Using GPAW with PBE, I went through 13 single layers that contain iodine one at a time to find one with a band gap of 2.41 eV, within 0.10 eV.

Here is the mean nearest-neighbour distance for each candidate, taken from earlier calculations.

| candidate | mean nearest-neighbour distance (Å) |
|---|---|
| Y4C4I3Br | 2.238 |
| YI3 | 3.043 |
| MgSnIBr5 | 2.695 |
| Y2C2IBr | 2.219 |
| GeI2 | 3.034 |
| FeI2 | 2.833 |
| GaI3 | 2.820 |
| In2TlI3 | 3.266 |
| SnPbI4 | 3.233 |
| InTl5I6 | 3.312 |
| ZnCdI4 | 2.913 |
| Sb2I3Br2Cl | 2.853 |
| Co2I3Cl | 2.633 |

The choice leans on earlier results for single layers that contain iodine, where a larger mean nearest-neighbour distance has mostly meant a larger band gap.

First candidate: SnPbI4. Its band gap comes out at 2.11 eV.

Too low. Going to a larger mean nearest-neighbour distance, I picked InTl5I6 (3.312 Å), which gives 2.36 eV.

So this crystal is the one, and no further candidates need checking.